Screening crystals that contain iodine by maximum zone-centre phonon frequency without LO shift

We look for a crystal with a maximum zone-centre phonon frequency without LO shift of 276.71 cm⁻¹, give or take 20.00 cm⁻¹, among 13 crystals that contain iodine. Each candidate is calculated in turn with MACE-MPA-0 in MACE.

We start from results that are already available. Earlier calculations give the following values of mean nearest-neighbour distance for the candidates.

| candidate | mean nearest-neighbour distance (Å) |
|---|---|
| CsSnI2Br (P4/mmm) | 3.30 |
| Ca4CSI2 (C2/m) | 2.77 |
| Cu4ICl3 (P-43m) | 2.41 |
| Tl2ICl (P4/mmm) | 3.45 |
| Y3C2I (P-3m1) | 2.63 |
| Cs2SnPbI6 (P4/mmm) | 3.42 |
| Na2AgI3 (P-3m1) | 3.18 |
| BaZrPI (R3m) | 2.89 |
| KAgIBr (R3m) | 3.10 |
| CsKI2 (P-3m1) | 3.70 |
| CuRu2P2I2 (F-43m) | 2.40 |
| Li6I3N (P-3m1) | 2.50 |
| BaZnAsI (Pmm2) | 2.90 |

In crystals that contain iodine, as earlier results show, the maximum zone-centre phonon frequency without LO shift mostly decreases as the mean nearest-neighbour distance becomes larger. This served as our guide in the search.

The first candidate is KAgIBr, and its maximum zone-centre phonon frequency without LO shift comes out as 117.11 cm⁻¹. Too low, so we move to a smaller mean nearest-neighbour distance. The candidate Ca4CSI2 has 2.77 Å and gives 342.19 cm⁻¹. The next candidate is chosen with a straight line through the last two results, which meets the target at a mean nearest-neighbour distance of about 2.87 Å. This is closest to BaZrPI (2.89 Å), which gives 263.77 cm⁻¹. This is within the tolerance of the target value, so this crystal is the one we wanted and no further candidates need to be checked.